For Mn2PCl (R-3m), the pressure is varied until the volume per atom comes to 16.780 Å³ within 0.080 Å³. Method: PBE, program: GPAW 26.7.0. Only the settings 0, 1.5, 3, 4.5 and 6 GPa are available for calculation.

The search begins at 0 GPa, which gives 17.853 Å³.

Result so far: too high. It is known that pressure lowers the volume per atom. Accordingly, 1.5 GPa was run next and gave 17.402 Å³.

A straight line through the last two runs reaches the target at about 3.6 GPa. The nearest available setting, 3 GPa, gives 16.986 Å³.

Right direction, too short a step. A run further on, at 4.5 GPa, gives 16.610 Å³.

No setting meets the tolerance. The target of 16.780 Å³ lies between the results for 3 GPa and 4.5 GPa, which are neighbouring settings, but neither result is close enough. The closest is 4.5 GPa, with 16.610 Å³. A straight line between the two results reaches the target at about 3.8 GPa.